Our target is a Debye temperature of 691.6 K, with a tolerance of 20.0 K. The candidates are 15 crystals of three elements. We compute their Debye temperatures one by one with SevenNet-0 in SevenNet.

Earlier calculations give the volume per atom of each candidate. The table below lists these values.

| candidate | structure | volume per atom (Å³) |
|---|---|---|
| Ta2W3C5 | P-6m2 | 11.06 |
| Sc3TiN4 | Pm-3m | 11.00 |
| KYF4 | R-3m | 16.46 |
| TiTaO4 | P2_1/c | 11.54 |
| NbNF | Pmn2_1 | 13.29 |
| HfTi4N4 | I4/m | 11.07 |
| Al2CoRu | P4/mmm | 12.68 |
| Al3InP4 | P-43m | 22.12 |
| Ni2CuPt12 | I4/m | 14.91 |
| Ni2PdPt | Pmmm | 13.34 |
| CaGeO3 | cubic perovskite | 10.89 |
| Ti2CuMo9 | C2/m | 15.52 |
| AlGa2As3 | C222 | 23.69 |
| YGaN2 | P-4m2 | 15.21 |
| Al3Co2Ag | Cm | 13.63 |

We can use a trend found in earlier results for crystals of three elements. In these crystals, the Debye temperature is mostly lower where the volume per atom is larger. That guides our choice.

The search begins with KYF4, which gives 362.0 K.

That value is too low. A smaller volume per atom should help, so we try CaGeO3 (10.89 Å³). The result is 705.9 K.

The tolerance is met. We have found the crystal after two runs.